# Choosing among crystals that contain boron by their mean nearest-neighbour distances

Problem: find a crystal among 16 crystals that contain boron with a mean nearest-neighbour distance of 1.7737 Å, within 0.0200 Å. Method: calculate the mean nearest-neighbour distance with PET-OMat-S in UPET, candidate by candidate.

The following table gives the known mean atomic mass for each candidate.

```
candidate   structure  mean atomic mass (u)
B3BiSbAs         P3m1                 73.02
Ru2B3C         Pmn2_1                 41.10
Ni6Si2B         P-62m                 46.57
GaB3Sb4          Amm2                 73.65
Mg2CoIr5B2     P4/mbm                109.03
FeCoB2           Amm2                 34.10
InBAs2            R3m                 68.87
AlBPN          Pmc2_1                 20.69
B5SbAs4           R3m                 47.55
Al3In2BN6          P1                 33.79
Al2B3N5            Cm                 15.64
Ni2BC          P2_1/m                 35.05
AlInBSb3           Cm                 86.32
FeNiB2           Imma                 34.04
InB4P5             Cm                 31.29
B6Sb5P           P3m1                 58.72
```

For crystals that contain boron, earlier results show that mean atomic mass and mean nearest-neighbour distance mostly rise together: a higher mean atomic mass usually means a larger mean nearest-neighbour distance. The choice follows from this. For the first candidate, InBAs2, the calculation gives 2.2448 Å. This is too high, so the next candidate should have a lower mean atomic mass: AlBPN, with 20.69 u. It gives 1.7812 Å. This is the crystal we were looking for, so the search ends here.